The strain along [0001] under uniaxial stress required for W2MoSe2S4 (P3m1) to have a transverse strain of -0.099 %, within a tolerance of 0.010 %, is found through a series of PBE+D3(BJ) calculations in VASP 6.6.1. Calculations are available only at the settings -2, -1, +1 and +2 %.

A first calculation at -1 % yields 0.060 %. Physical reasoning fixes the next step. The present value is too high, and a crystal that is stretched in one direction usually shrinks across it, so the search continues with +2 %, giving -0.095 %. This satisfies the tolerance, which concludes the search.